Here we search for the number of layers that brings the minimum direct gap of SnSeS (P6_3mc) to 0.931 eV, to within 0.040 eV. Each trial is a calculation with r2SCAN+D3(BJ) in GPAW. Only 1, 2, 3 and 4 layers are available as settings for the runs, and any answer must be chosen from among them.

We begin with a first run at 2 layers, which gives 1.451 eV.

This is too high, but from a single run we cannot yet tell which way to go, so we make a second run at 4 layers. It gives 0.939 eV. That result is close enough to the target, 0.931 eV, and the search ends after two runs.